At which share of Ge replaced by C does the lattice parameter a of Ge (P6_3/mmc) reach 2.5530 Å, to within 0.0800 Å? We answer this with TPSS calculations in VASP 6.6.1. Keep in mind that runs can be done only at 0, 25, 62.5, 87.5 and 100 %.

The search begins with a run at 62.5 %, which gives 3.1083 Å.

The result lies too high. A single run shows no direction, so we add one at 25 %, giving 3.6473 Å.

This step went in the wrong direction, so the next run is at 100 %, on the other side. The result is 2.5115 Å.

That is close enough to the target of 2.5530 Å, and the search stops.